### Screening of crystals that contain nitrogen for a wanted Young's modulus

Calculations with PET-OMat-S in UPET are made for one candidate at a time, to find which of 9 crystals that contain nitrogen has a Young's modulus of 319.08 GPa within 9.00 GPa.

Earlier calculations give the following values of the volume per atom for the candidates.

| candidate | volume per atom (Å³) |
|---|---|
| Si3Ge3N8 (C2) | 10.67 |
| Al2In2AsN5 (R3m) | 13.48 |
| Hf3MoN4 (Imm2) | 11.22 |
| Ta4Cr3RuN4 (I4mm) | 11.45 |
| Si3P2N2 (P2_1/m) | 14.89 |
| ScAl2InN4 (Ama2) | 12.86 |
| HfNb6N7 (R-3m) | 11.16 |
| Hf3W3Mo2N8 (Pm) | 10.81 |
| Al3In3P2N4 (Cm) | 15.94 |

For crystals that contain nitrogen, a larger volume per atom has mostly been found together with a lower Young's modulus. The next candidate is chosen on this basis. The first candidate is Al3In3P2N4, for which a Young's modulus of 110.68 GPa is obtained. Too low a value is obtained, so the search moves to a smaller volume per atom. For ScAl2InN4, with 12.86 Å³, the result is 192.46 GPa. As the value is too low, HfNb6N7 is calculated next, its volume per atom being smaller at 11.16 Å³. The result is 253.81 GPa. The result falls short of the target, and a candidate with a smaller volume per atom is therefore chosen, namely Si3Ge3N8 (10.67 Å³). It yields 318.72 GPa. This crystal is therefore the one sought, and the search is ended.